How the biaxial strain in the (010) plane sets the volume per atom of CoNiRu2Si4 (Cmmm)

In this example, the question is at which biaxial strain in the (010) plane the volume per atom of CoNiRu2Si4 (Cmmm) reaches 11.81 Å³, within 0.01 Å³. To answer it, we run calculations with PBEsol in VASP. Keep in mind that runs can only be done at the following settings: 0, +0.5, +1 and +1.5 %.

The first calculation, at 0 %, gives 11.68 Å³. So far the value is too low. Since stretching a crystal usually gives it more volume, the next setting should lie on the side this points to, so we try +0.5 %. It gives 11.72 Å³. A straight line through the last two runs reaches the target at about +1.62 %. The nearest available setting is +1.5 %, which gives 11.82 Å³. Here the result matches the target of 11.81 Å³ within the tolerance, and the search ends.